One at a time, 9 elemental crystals are calculated with SCAN in VASP until one shows a Young's modulus of 60 GPa, within 10 GPa. Listed below is the mean nearest-neighbour distance of each candidate, taken from earlier calculations.

```
candidate	structure	mean nearest-neighbour distance (Å)
Si	P6_3/mmc	2.35
Ni	fcc	2.44
Au	fcc	2.89
Fe	fcc	2.41
Zr	fcc	3.20
Sn	diamond	2.84
Ag	bcc	2.81
Mo	bcc	2.73
Ge	Pm-3m	2.68
```

Since earlier results for elemental crystals show a larger mean nearest-neighbour distance mostly going with a lower Young's modulus, the candidates are chosen accordingly.

For Si, the first candidate, the result is 166 GPa.

Since the result is too high, the next candidate has a larger mean nearest-neighbour distance. This is Ni, at 2.44 Å, and it gives 317 GPa.

The result for Ni went the wrong way, which shows that the mean nearest-neighbour distance is not the only thing that counts. The search continues from here. With the result above the target, Sn is chosen for its larger mean nearest-neighbour distance of 2.84 Å. It gives 58 GPa.

Since this is within the tolerance of the target value, this crystal is the one that was looked for, found after three runs.